## ZnO (wurtzite): finding the strain along [0001] under uniaxial stress for a given volume per atom

Which strain along [0001] under uniaxial stress gives ZnO (wurtzite) a volume per atom of 11.874 Å³, within 0.004 Å³? Runs with PBEsol in Quantum ESPRESSO 7.5 settle this. Restrict the search to 0, +0.75, +1.5 and +2.25 %, since these are the only settings at which runs can be carried out.

Starting at 0 %, the calculation gives 11.791 Å³. The value so far is too low. Since stretching a crystal usually gives it more volume, the next setting to try is +0.75 %, which gives 11.819 Å³.

Linearly, the target would lie at about +2.22 %. The closest setting available is +2.25 %. It gives 11.873 Å³. That lies within the tolerance, and the search is complete after three runs.

The following table sets out each run in turn, in the order in which the calculations were made.

```
strain (%)  volume per atom (Å³)
0                         11.791
0.75                      11.819
2.25                      11.873
```